At which pressure does GaAl3N4 (P-43m) have a volume per atom of 10.2 Å³? Tolerance 0.1 Å³. Runs use PBEsol in Quantum ESPRESSO. Settings are limited to 0, 5, 10 and 20 GPa. Other values cannot be run.

First run at 0 GPa: 10.7 Å³.

So far the value is too high. We know that pressure lowers the volume per atom. That points to 5 GPa, which gives 10.5 Å³.

By a straight line through the last two points, the target lies at about 12.5 GPa. The run at 10 GPa, the closest setting available, gives 10.2 Å³.

That is within the tolerance. We stop here.